# Setting the strain normal to the plane of TiSe2 (CdI2 type) by varying the biaxial strain in the (0001) plane

We ask at which biaxial strain in the (0001) plane the strain normal to the plane of TiSe2 (CdI2 type) reaches 0.3 %, within 0.1 %. We answer this with PBE+D3(BJ) calculations in VASP 6.6.1. Calculations are available only at -1, -0.5, +0.5 and +1 %.

We start at +1 %. This gives -0.5 %. The result to date is too low. The next step follows from the fact that a crystal that is stretched in a plane usually gets thinner across it. Setting +0.5 % gives -0.3 %.

A straight line through the last two runs reaches the target near -1.00 %. The nearest available setting is -1 %. It gives 0.6 %. A linear estimate places the target near -0.50 %. The closest available setting is -0.5 %. The run gives 0.3 %. This agrees with the target within the tolerance, and the search ends.